Density of states near the Fermi level among crystals that contain lanthanum

The aim is to find, among 14 crystals that contain lanthanum, one with a density of states near the Fermi level of 0.363 states/eV per atom within 0.020 states/eV per atom. Candidates are calculated one after the other with PBEsol in the unnamed code. The following table lists the mean atomic mass of each candidate, which is already available.

| candidate | mean atomic mass (u) |
|---|---|
| LaZn5 (P6/mmm) | 77.6 |
| LaMnAs (P4/nmm) | 89.6 |
| LaAl2 (P6/mmm) | 64.3 |
| La2ScRuO6 (P4/mmm) | 52.0 |
| LaPd2Ge2 (I4/mmm) | 99.4 |
| LaAlSi2 (P-3m1) | 55.5 |
| LaCd2Ge2 (P-3m1) | 101.8 |
| LaZnGaPt (R3m) | 117.3 |
| La2PO2 (I4/mmm) | 68.2 |
| LaGa3Pt (I4mm) | 108.6 |
| LaNi2P2 (I4/mmm) | 63.6 |
| La2AlRuO6 (P4/mmm) | 50.2 |
| LaPd2Ge3 (P6/mmm) | 94.9 |
| LaPd5 (P6/mmm) | 111.8 |

Since earlier results for crystals that contain lanthanum mostly pair a higher mean atomic mass with a higher density of states near the Fermi level, the candidates are chosen accordingly. For the first candidate, LaCd2Ge2, the density of states near the Fermi level comes out as 0.477 states/eV per atom. Above the target, the search moves to a lower mean atomic mass and takes LaMnAs (89.6 u). This gives 0.708 states/eV per atom. The result for LaMnAs moved away from the target, against the rule of thumb, so the mean atomic mass is not all that counts. The search continues. Being above the target, this calls for a lower mean atomic mass. La2AlRuO6, at 50.2 u, gives 0.279 states/eV per atom. A straight line through the last two results puts the target at a mean atomic mass of about 57.9 u. Of the remaining candidates, LaAlSi2 comes nearest (55.5 u) and gives 0.315 states/eV per atom. Joining the last two results by a straight line gives about 62.6 u as the mean atomic mass for the target. LaNi2P2, with 63.6 u, is nearest among those left and gives 0.364 states/eV per atom. This result lies within the tolerance, so this crystal is the one looked for.